## Matching a required density within a set of crystals that contain scandium

Among 12 crystals that contain scandium, a crystal with a density of 5.233 g/cm³ (tolerance 0.100 g/cm³) was sought. Each candidate was calculated in turn with MACE-MPA-0 in MACE. The mean atomic mass of each candidate was already known and is listed below.

| candidate | structure | mean atomic mass (u) |
|---|---|---|
| Ca2ScAuO4 | P4/mmm | 48.3 |
| YSc3Ga3N7 | I4mm | 37.9 |
| ScGa3B3 | R3m | 40.9 |
| Lu3ScS4 | Pm-3m | 87.3 |
| Sc6FeSb2 | P-62m | 63.2 |
| Sc2ZnO4 | spinel | 31.3 |
| ScNbB4 | Pmmm | 30.2 |
| Sc4InN5 | C2/m | 36.5 |
| Lu2ScInN4 | I-4m2 | 70.7 |
| ScMn4Al8 | I4/mmm | 37.0 |
| LaSc2AlO6 | P-3m1 | 35.2 |
| ScPO4 | Cmmm | 23.3 |

Previous results for crystals that contain scandium had shown that a higher mean atomic mass was mostly accompanied by a higher density, and the next pick was based on this.

1. YSc3Ga3N7 was calculated first. Its density came out at 5.491 g/cm³.
2. The value was above the target. Sc4InN5 followed, with a lower mean atomic mass of 36.5 u, and yielded 5.164 g/cm³.

The requirement was met, and no further crystals were examined.